Target: a maximum zone-centre phonon frequency without LO shift of 143 cm⁻¹ (tolerance 1 cm⁻¹) for CdAg (CsCl type), to be reached by adjusting the pressure. Method WC, code GPAW 26.7.0. No settings other than 0, 1.5, 3 and 6 GPa can be run.

The first run, at 0 GPa, gives 138 cm⁻¹. Too low at the extreme setting, so the next run moves inward. At 3 GPa the result is 148 cm⁻¹. A straight line through the last two runs reaches the target at about 1.5 GPa. The nearest available setting is 1.5 GPa, which gives 143 cm⁻¹. That meets the target of 143 cm⁻¹. Search complete.